This section searches 15 crystals of space group P3m1 for one whose band gap is 2.23 eV, within 0.10 eV. Each candidate is calculated separately with GLLB-SC in GPAW. Before these calculations, the structures had been relaxed with PBEsol.

The following table gives the known mean atomic mass of every candidate.

| candidate | mean atomic mass (u) |
|---|---|
| Zn2Cd2TeSe2S | 84.1 |
| Zn3CdS4 | 54.6 |
| Al2InP3 | 43.6 |
| SrZnCdAs2 | 83.1 |
| CdZnS2 | 60.5 |
| ZnHgPbS3 | 94.9 |
| AlInAs2 | 72.9 |
| Zn2BeS3 | 39.3 |
| AlInAsP | 61.9 |
| MgZn3S4 | 43.6 |
| Mg2Pb2SeS3 | 79.8 |
| Zn4TeSe3 | 78.3 |
| Ba3Te2Se | 124.4 |
| ZnCd7Te8 | 117.1 |
| GePb2Te2S | 129.0 |

In selecting candidates, use was made of the observation that crystals of space group P3m1 with a higher mean atomic mass mostly have a smaller band gap, according to earlier results. The first candidate is ZnCd7Te8, with a calculated band gap of 1.42 eV. Since the result is too low, ZnHgPbS3 is chosen next for its lower mean atomic mass of 94.9 u. Its calculated value is 1.89 eV. A straight line through the last two results puts the target at a mean atomic mass of about 78.8 u. Of the remaining candidates, Zn4TeSe3 comes nearest, with 78.3 u, and gives 1.15 eV. For Zn4TeSe3, the value departs from the target against the expected trend. This shows that other factors besides the mean atomic mass play a part. The search continues. Since the result is too low, Zn3CdS4 is chosen next for its lower mean atomic mass of 54.6 u. Its calculated value is 2.99 eV. A linear estimate based on the two most recent results suggests a mean atomic mass near 64.4 u. Calculated next is AlInAsP, the nearest remaining at 61.9 u, giving 2.24 eV. This crystal is therefore the one sought.